### Finding the share of V replaced by Ti at which VWN2 (Imm2) reaches a given lattice parameter a

VWN2 (Imm2): which share of V replaced by Ti gives a lattice parameter a of 2.827 Å, to within 0.001 Å? Calculations with PBE in Quantum ESPRESSO 7.5 should answer this. Calculations are limited to the settings 0, 33.3, 66.7 and 100 %.

Began at 33.3 % and got 2.842 Å. Too high so far, and one run does not show which way to move. Second run at 66.7 %: 2.850 Å. The value moved the wrong way. Switched to the opposite side, 0 %, which gives 2.827 Å. Inside the tolerance, so search finished. Total: three runs.